The task: among 12 crystals that contain iodine, find one with a band gap of 3.386 eV, within 0.100 eV. Each candidate is calculated in turn with PBE in VASP.

We start from earlier calculations. They give the following formation energy for the candidates.

| candidate | structure | formation energy (eV/atom) |
|---|---|---|
| CsPbI3 | P4/mbm | -1.148 |
| Na5I2Cl3 | C2/m | -1.616 |
| MnZnPI | P3m1 | -0.081 |
| Cs4SnPb3I12 | Pm | -1.145 |
| Mn2PI | P-6m2 | -0.045 |
| Li6Se2ICl | P4/mmm | -1.236 |
| Cs4NbBiI12 | R-3m | -1.097 |
| Cd4IN6Cl | C2 | 0.490 |
| NaLuBiI | P4/mmm | -0.875 |
| Cs2SnPbICl5 | Pmmm | -1.415 |
| Cs2RhI3Cl3 | R3m | -1.069 |
| Mn2PI | R-3m | -0.231 |

The choice is guided by earlier results. In crystals that contain iodine, a higher formation energy mostly comes with a smaller band gap.

For Cs2RhI3Cl3, the first candidate, the calculation gives 0.000 eV.

Too low. We move to a lower formation energy and pick Na5I2Cl3 (-1.616 eV/atom). The result is 3.454 eV.

That is close enough to 3.386 eV. The search ends after two runs.